I need the biaxial strain in the (0001) plane at which CdPtF6 (R-3) has a band gap of 2.25 eV, with a tolerance of 0.01 eV. To find it I ran PBEsol calculations in the unnamed code at several settings. For this check, calculations are possible at -2.4, -1.2, 0, +1.2 and +2.4 % only, and I cannot add intermediate settings.

A first calculation at 0 % yields 2.20 eV.

This is below the target, but one run alone does not show the trend. The second run, at -2.4 %, gives 2.25 eV.

That is close enough. The answer is -2.4 %, with 2.25 eV, found in two runs.